**Finding the biaxial strain in the (0001) plane at which GaInAsP (R3m) reaches a target band gap**

We want the biaxial strain in the (0001) plane at which GaInAsP (R3m) has a band gap of 0.213 eV, give or take 0.008 eV. To find it we run PBE calculations with ABINIT. We're limited here, because the only settings available for a run are -2, -1, 0 and +1 %.

First we try +1 %. That gives 0.147 eV.

An extreme setting was tried first, and its value is too low. The search therefore moves to the remaining side, starting with -1 %, which yields 0.191 eV.

Following a straight line through the last two results lands us near -2.0 %. Running at the closest setting, -2 %, we get 0.231 eV.

What we end up with is a target, 0.213 eV, caught between -2 % and -1 %, two adjacent settings whose results both miss it by more than the tolerance. Of the two, -2 % comes closer, giving 0.231 eV, and a linear estimate between them places the target at about -1.5 %.